For HgS (P6_3mc), the strain along [11-20] under uniaxial stress required to bring the volume per atom to 25.057 Å³, within 0.020 Å³, was established by a series of Stillinger-Weber calculations with LAMMPS. No runs are possible at settings other than -2, -1, 0, +1 and +2 %.

At +2 %, a value of 25.291 Å³ was obtained.

The value obtained so far was too high. Since stretching a crystal usually gives it more volume, the search moved to +1 %, which gave 25.210 Å³.

The target is reached at about −0.9 % according to a straight line through the last two results. At −1 %, the closest available setting, 25.044 Å³ was found.

This is within the tolerance, and the search was therefore ended.